# Search over pressure for a target band gap of CaSiO3 (cubic perovskite)

It is to be determined at which pressure the band gap of CaSiO3 (cubic perovskite) is 7.5 eV, with a tolerance of 0.1 eV. DD-r2SCANH calculations in VASP are used for this. The crystal structures had been relaxed with HSE06 before these calculations were made. Only the settings 0, 3, 6 and 9 GPa are available for the runs.

A first run was made at 9 GPa, giving 7.9 eV. Since the first run, at an extreme setting, gave a value that was too high, the settings on one side only are left. The next run is made with 6 GPa, giving 7.7 eV. The linear estimate based on the last two runs is about 3.0 GPa. Since 3 GPa is the nearest available setting, it was chosen, giving 7.5 eV. As the target is reached within the tolerance, the search is stopped. Three runs were made in all.